The question is this. At which biaxial strain in the (001) plane does the mean nearest-neighbour distance of Fe2CoO4 (spinel) reach 1.8883 Å, within 0.0007 Å? We answer it with calculations using PBEsol in GPAW 26.7.0. The choice is restricted. Runs are possible at -3, -2, -1 and 0 %, and not at values in between.

At 0 %, the starting point, the value comes out as 1.9027 Å. Here the result is too high. Since stretching a crystal usually moves its atoms apart, we can tell where to look rather than guess. The next run uses -2 %, and it yields 1.8931 Å. A linear estimate from the last two runs puts the target at about -3.0 %. The closest setting we can use is -3 %, and it gives 1.8887 Å. This is within the tolerance of the target, so the search ends after three runs.

All runs mentioned above are shown in the table below. Their order follows the order of the work.

```json
[
  {"strain (%)": 0, "mean nearest-neighbour distance (Å)": 1.9027},
  {"strain (%)": -2, "mean nearest-neighbour distance (Å)": 1.8931},
  {"strain (%)": -3, "mean nearest-neighbour distance (Å)": 1.8887}
]
```